# Search among films with (10-10) faces for a given surface energy

Which of 11 films with (10-10) faces has a surface energy within 0.1 J/m² of 2.3 J/m²? Candidates are calculated one by one with PET-MAD-S 1.6 in UPET. Earlier calculations provide the mean nearest-neighbour distance of all candidates. They are collected in the table below.

| candidate | crystal structure | film | mean nearest-neighbour distance (Å) |
|---|---|---|---|
| Sc2VN3(10-10) | P-3m1 | 5.3 Å | 1.9851 |
| Pb4SeS3(10-10) | R-3m | 6.2 Å | 2.7179 |
| TaNb2N3(10-10) | R32 | 4.4 Å | 2.1012 |
| ThNa2F6(10-10) | P-62m | 5.2 Å | 2.2444 |
| CsZrBr3(10-10) | P6_3/mmc | 13.8 Å | 2.9640 |
| HfTiC2(10-10) | R-3m | 3.6 Å | 2.0750 |
| Pb3Te2S(10-10) | P-3m1 | 11.7 Å | 2.9808 |
| Ga2InN3(10-10) | P-3m1 | 5.3 Å | 1.9011 |
| NiCuSb2(10-10) | P-3m1 | 7.0 Å | 2.4989 |
| NbC(10-10) | P6_3/mmc | 12.8 Å | 2.1189 |
| CdCN2(10-10) | R-3m | 4.1 Å | 1.4679 |

The candidates are films with (10-10) faces. For such films with (10-10) faces, earlier results link a larger mean nearest-neighbour distance with a lower surface energy in most cases. The choice relies on this link. The search starts with Sc2VN3(10-10), which gives 2.6 J/m². To bring the value down, TaNb2N3(10-10) is calculated next, with a larger mean nearest-neighbour distance of 2.1012 Å. It yields 3.3 J/m². The result for TaNb2N3(10-10) moved away from the target, against the rule of thumb, so mean nearest-neighbour distance alone does not decide the outcome. The search continues. Since the value is above the target, a crystal with a larger mean nearest-neighbour distance is chosen next. This is Pb4SeS3(10-10) (2.7179 Å), which gives 0.4 J/m². Fitting a straight line to the last two points gives a target mean nearest-neighbour distance near 2.3139 Å. ThNa2F6(10-10), with 2.2444 Å, is the nearest candidate left and gives 0.4 J/m². Since the value is below the target, a crystal with a smaller mean nearest-neighbour distance is chosen next. This is NbC(10-10) (2.1189 Å), which gives 2.3 J/m². This crystal meets the target, which ends the search.